The search covers 16 crystals that contain tellurium. Sought: a Debye temperature of 172.4 K within 9.0 K, calculated with SevenNet-l3i5 in SevenNet, one candidate per run.

Candidates and their volume per atom from prior calculations:

| candidate | structure | volume per atom (Å³) |
|---|---|---|
| AlGaIn2Te3Se | Immm | 27.879 |
| Zn2Cd2Te2SeS | Amm2 | 28.644 |
| Be2Cd3Te5 | R3m | 30.956 |
| GeSnTe2 | P4/mmm | 30.212 |
| Zn3TeO6 | R3 | 11.252 |
| Cu2HgSnTe4 | Ama2 | 31.040 |
| PdPtTe4 | P2_1/c | 25.139 |
| Eu2TeS | P4/mmm | 30.850 |
| CaMnTe2 | C2/m | 28.979 |
| HfTeO4 | Cmmm | 13.708 |
| Mg2Cd3Te4Se | Cm | 34.126 |
| ZnHgTeSe | P3m1 | 30.068 |
| AlGa2Cd3Bi3Te3 | Cm | 34.992 |
| PdPtTe4 | C2/m | 25.744 |
| CrCoTe2 | P-3m1 | 19.820 |
| CrFeTe2 | Pmma | 20.363 |

Among crystals that contain tellurium, those with a larger volume per atom have mostly had a lower Debye temperature in earlier results. The choice follows this trend.

1. Run 1: Zn3TeO6. Result 358.8 K.
2. A larger volume per atom should lower the result. Candidate AlGaIn2Te3Se (27.879 Å³) gives 196.2 K.
3. The last two results, joined by a straight line, place the target near a volume per atom of 30.313 Å³. Of the remaining candidates, GeSnTe2 (30.212 Å³) is closest. Result 225.6 K.
4. Contrary to the expected trend, GeSnTe2 ends up further from the target. The volume per atom does not account for everything. Since the value is above the target, AlGa2Cd3Bi3Te3 follows, with its larger volume per atom of 34.992 Å³. It gives 141.9 K.
5. From a linear estimate the target lies at a volume per atom of about 33.250 Å³. Mg2Cd3Te4Se, with 34.126 Å³, comes nearest of those left and gives 166.5 K.

This crystal is the one sought. Search complete.